Which of these 14 crystals of 5 elements reaches a minimum direct gap of 2.87 eV within 0.10 eV? Running them in turn with RPBE in GPAW. Geometry came from an earlier relaxation with PBEsol, not with the method used here. Known mean atomic mass for each candidate:

```
candidate       structure  mean atomic mass (u)
Mg5ZnBiAsP2          Amm2                    53
BaSrHfSnO6          F-43m                    62
KCaZrNbO6           F-43m                    36
NaLiTaNbO6             R3                    40
Al5Ga2InSb2As6         Pm                    68
KNaTaNbO6              R3                    43
KCaZrBiO6           F-43m                    48
KCaZrTaO6           F-43m                    45
ScInSiSnO7             P1                    38
Al2GaInAs3P            Pm                    62
NaTaNbAgO6             R3                    50
Mg4Hf2SiGeN8           P1                    42
ScInSiGeO7             P1                    34
Mg2Pb4TeSe4S         Amm2                   113
```

Earlier results on crystals of 5 elements: as the mean atomic mass rises, the minimum direct gap mostly falls. A higher mean atomic mass usually means a smaller minimum direct gap. This guides which candidate to try.

First candidate: Mg5ZnBiAsP2. Minimum direct gap: 0.58 eV.

Too low a result points to a lower mean atomic mass, and ScInSiGeO7, at 34 u, is calculated next, yielding 3.57 eV.

Linear estimate: mean atomic mass near 38 u. Nearest remaining candidate is ScInSiSnO7, at 38 u. Got 3.13 eV.

Over target, so higher mean atomic mass next. Candidate Mg4Hf2SiGeN8, mean atomic mass 42 u. Result: 3.01 eV.

The value is too high. With a higher mean atomic mass of 45 u, KCaZrTaO6 is next and gives 2.83 eV.

So this crystal meets the target of 2.87 eV. Search finished after five runs.